### A target band gap among crystals that contain magnesium

Calculations with PBE in Quantum ESPRESSO are made one candidate at a time, to find which of 8 crystals that contain magnesium has a band gap of 1.095 eV, within 0.100 eV. The structures themselves come from an earlier relaxation with PBEsol.

The table below lists the mean atomic mass of each candidate, known beforehand.

| candidate | structure | mean atomic mass (u) |
|---|---|---|
| La2MgO4 | I4/mmm | 52.30 |
| Na2Mg2SbAs | Pmma | 48.55 |
| MgHgSi2O6 | R3 | 37.71 |
| MgHg3Te3Se | P4/mmm | 135.98 |
| MgCdGeSnO6 | R3 | 42.40 |
| MgZnW2O6 | R3 | 55.34 |
| LiMgN | Pnma | 15.08 |
| Mg2GeSnO6 | R3 | 33.59 |

A useful pattern holds for crystals that contain magnesium in earlier results: a higher mean atomic mass mostly comes with a smaller band gap.

1. A calculation for MgHgSi2O6 opens the search and yields 2.088 eV.
2. Above the target, then. Next in line is MgZnW2O6, chosen for its higher mean atomic mass of 55.34 u, and it gives 0.000 eV.
3. A linear estimate aims at a mean atomic mass of about 46.09 u, and Na2Mg2SbAs, at 48.55 u, is the nearest candidate remaining. It gives 1.047 eV.

This is the crystal the search was looking for, found after three runs.